This search goes through 11 crystals of space group P3m1, calculating one maximum zone-centre phonon frequency without LO shift at a time with PET-MAD-S 1.6 in UPET, until one comes within 10 cm⁻¹ of 217 cm⁻¹.

For every candidate, the mean atomic mass is already known. It is given in the following table.

```
candidate   mean atomic mass (u)
MgHg2AsP                     106
NaPdPtSb                     112
CrWTeO9                       42
Ga3InSb4                     101
ZnPb2SeS2                    104
Cd6Te2SeS3                    92
MgCdHgS3                      72
TiWN                          82
ReWMoS9                       63
CsKHfF6                       52
GaIn2BiP2                     95
```

Earlier results for crystals of space group P3m1 show that those with a higher mean atomic mass mostly have a lower maximum zone-centre phonon frequency without LO shift. We use this to guide the choice of the next candidate. A first calculation for Cd6Te2SeS3 gives 289 cm⁻¹. Since the result is above the target, we look for a higher mean atomic mass. Ga3InSb4, at 101 u, gives 217 cm⁻¹. This crystal is the one we were looking for, so the search ends after two runs.